## Searching among crystals of space group Fm-3m for a chosen lattice parameter a

The question here is which of 9 crystals of space group Fm-3m has a lattice parameter a of 8.205 Å, within 0.100 Å. The lattice parameter a is calculated with PET-OMAD-S+D3(BJ) in UPET, one candidate at a time. The following table gives the known mean atomic mass for every candidate.

```
candidate	mean atomic mass (u)
Cs2NaInCl6	61.63
Sr2ZrHfO6	54.09
Sr2TiSnO6	43.78
BaSrZr2O6	50.34
Ba2MgWO6	57.88
Cs2NaYBr6	85.71
Sr2ZnWO6	52.05
Ba2TiSnO6	53.72
BaTi2PbO6	53.63
```

For crystals of space group Fm-3m, a higher mean atomic mass mostly goes with a larger lattice parameter a, as earlier results show. We use this to choose among the candidates.

Starting with Sr2ZnWO6, we obtain 7.873 Å.

This is too low, so we turn to a crystal with a higher mean atomic mass: Sr2ZrHfO6, with 54.09 u. It gives 8.178 Å.

The result for Sr2ZrHfO6, 8.178 Å, is within the tolerance, so the search ends here after two runs.